Search over biaxial strain in the (001) plane for PbZrO3 (Amm2). Target volume per atom: 14.958 Å³ ± 0.020 Å³. Method PET-MAD-S 1.6, program UPET 0.3.1. Runs are possible only at -1, 0, +1 and +2 %.

First run at 0 % gives 14.642 Å³. As stretching a crystal usually gives it more volume, a value that is too low calls for a step toward +1 %. That run gives 14.807 Å³. Drawing a line through the last two results gives about +1.9 %. At +2 % the result is 14.970 Å³. The target is met within tolerance after three runs. No further runs.